# Search over share of Te replaced by P for a target Debye temperature of LaTe (rock salt)

Task: find the share of Te replaced by P at which LaTe (rock salt) has a Debye temperature of 159.79 K ± 3.00 K, using PET-OMAD-S in UPET 0.3.1. Only 25, 50, 75 and 100 % are available as settings for the runs.

A first calculation at 75 % yields 207.63 K. The value exceeds the target. To find the direction, a second run is made at 100 %. It gives 213.44 K. Since the step went the wrong way, 50 % on the other side is next. It gives 191.47 K. The value moved toward the target without reaching it. Going further, to 25 %, gives 158.80 K. The result is close enough to 159.79 K, and the search ends here. For exactly 159.79 K, interpolation between the runs suggests about 25.8 %.